### Locating the share of Ta replaced by Nb at which TaC (rock salt) attains a prescribed shear modulus

Calculations with PET-MAD-S 1.6 in UPET 0.3.1 are used to determine the share of Ta replaced by Nb at which TaC (rock salt) attains a shear modulus of 107.9 GPa, to within 2.0 GPa. At our disposal are runs at the settings 0, 25, 50, 75 and 100 % and at no others, and it is within this set that the answer has to be found.

We begin at 75 %, where the calculation gives 127.0 GPa. The value so far lies above the target, but one run alone does not reveal the direction in which to move, so a second is made at 25 %, giving 138.1 GPa. The last step went the wrong way, so the next run is made on the other side, at 100 %. It gives 107.9 GPa. This meets the target 107.9 GPa within the tolerance, which concludes the search after three runs.